Among 11 crystals that contain zinc, I looked for an effective electron mass of 0.49 mₑ to within 0.01 mₑ, calculating one candidate at a time with r2SCAN in VASP.

I started from earlier calculations, which provide the minimum direct gap of every candidate, as listed below.

```
candidate    structure  minimum direct gap (eV)
Zn3Al2S6            R3                      3.2
ZnSnN2          P2_1/c                      0.5
Mg3Zn2Cd3O8       Pmm2                      1.6
Zn2SeS             R3m                      2.0
ZnCd4Se2S3         R3m                      1.0
RbZn2BCl2O3        R32                      4.8
NaZnCO3F         P-6m2                      2.8
Mg3Zn3Te5S        P3m1                      1.9
KZnCO3F          P-6m2                      2.1
MgZn2Hg2S5        Imm2                      1.4
MgZn3Cd2O6          Cm                      1.0
```

In earlier results for crystals that contain zinc, a larger minimum direct gap is mostly paired with a larger effective electron mass. I used that pattern to decide which candidate to try. I began with MgZn2Hg2S5 and got 0.17 mₑ. The value is too low, so the next candidate has a larger minimum direct gap: RbZn2BCl2O3, at 4.8 eV, giving 0.49 mₑ. This is the crystal I was looking for, and the search ends after two runs.